**Searching crystals of three elements for a crystal with a chosen density**

The task is to pick out, among 12 crystals of three elements, one with a density of 3.08 g/cm³, within 0.20 g/cm³. Each candidate is calculated in turn with PET-MAD-S 1.6 in UPET. Each candidate comes with a known mean atomic mass, collected in the table below.

\begin{tabular}{lr}
\hline
candidate & mean atomic mass (u) \\
\hline
MgAl3B8 (Pmmm) & 16 \\
TaVO5 (Pmn2\_1) & 45 \\
V3W2C5 (I-4m2) & 58 \\
ZnHg3Se4 (Amm2) & 123 \\
GeAs2S4 (Pnma) & 50 \\
Al2CuRh (P4mm) & 55 \\
Cu3AgBr4 (P-43m) & 77 \\
TaWC2 (C2/m) & 97 \\
BaRh2P2 (I4/mmm) & 81 \\
BiSeI (Pnma) & 138 \\
SiGe2Sn (P-4m2) & 73 \\
AlGa2Sb3 (I-4m2) & 89 \\
\hline
\end{tabular}

The choice is guided by a trend seen in earlier results for crystals of three elements: those with a higher mean atomic mass mostly have a higher density as well.

1. To start with, SiGe2Sn is calculated and gives 4.88 g/cm³.
2. Since the value is above the target, the search moves to a crystal with a lower mean atomic mass, namely GeAs2S4 (50 u), which gives 3.46 g/cm³.
3. A linear estimate places the target at a mean atomic mass of around 44 u, so the next candidate is TaVO5, whose mean atomic mass is 45 u. It gives 5.71 g/cm³.
4. The result for TaVO5 does not follow the rule of thumb and ends up further from the target. Clearly the mean atomic mass is not everything, and the search proceeds. Being too high, the result points towards a lower mean atomic mass, so MgAl3B8 is tried next. Its mean atomic mass is 16 u, and it yields 3.10 g/cm³.

That falls inside the tolerance, so this is the crystal the search set out to find.